The target is a substitution energy of 1.5 eV, with a tolerance of 0.1 eV, and the candidates are 9 phosphorus-doped crystals. Their substitution energy is calculated individually with PET-OMat-S+D3(BJ) in UPET.

The change in volume per atom of each candidate is known from earlier calculations and is listed in the following table.

| candidate | crystal structure | defect | change in volume (%) |
|---|---|---|---|
| Zn2In2S5 | R3m | P-doped, cell of 36 atoms | 0.12 |
| Al3Ga5Se4S4 | P3m1 | P-doped, cell of 48 atoms | -0.06 |
| Bi3Te2Se | P3m1 | P-doped, cell of 36 atoms | -1.41 |
| ZnTe | zinc blende | P-doped, cell of 32 atoms | -2.16 |
| ZnCdSeS | Pmm2 | P-doped, cell of 32 atoms | 0.31 |
| MgZnSe2 | R-3m | P-doped, cell of 52 atoms | -0.18 |
| Mg8SiGe3 | Pm-3m | P-doped, cell of 24 atoms | -1.59 |
| Hf2Se3S | P3m1 | P-doped, cell of 24 atoms | -0.52 |
| ZrHfS4 | P-3m1 | P-doped, +1.5% biaxial strain in the (0001) plane, cell of 24 atoms | -0.30 |

In earlier results for phosphorus-doped crystals, the change in volume per atom and the substitution energy mostly rise together, a larger change in volume per atom corresponding to a higher substitution energy. This trend directs the search.

1. P-doped ZrHfS4 is calculated first and gives 2.8 eV.
2. Being above the target, the result points to a crystal with a smaller change in volume per atom. For P-doped Mg8SiGe3, with -1.59 %, the calculation gives -0.5 eV.
3. A straight line through the last two results places the target at a change in volume per atom of about -0.81 %. Of the remaining candidates, P-doped Hf2Se3S comes nearest (-0.52 %), and it gives 2.4 eV.
4. This is too high, so a crystal with a smaller change in volume per atom is taken next: P-doped Bi3Te2Se, with a change in volume per atom of -1.41 %. It gives 1.0 eV.

For the target of 1.5 eV, the required change in volume per atom lies between -1.41 % and -0.52 %, as follows from the results collected and the rule applied in the search. No untried candidate has a change in volume per atom within these bounds, so the search closes with no match. The closest result was that of P-doped Bi3Te2Se, 1.0 eV.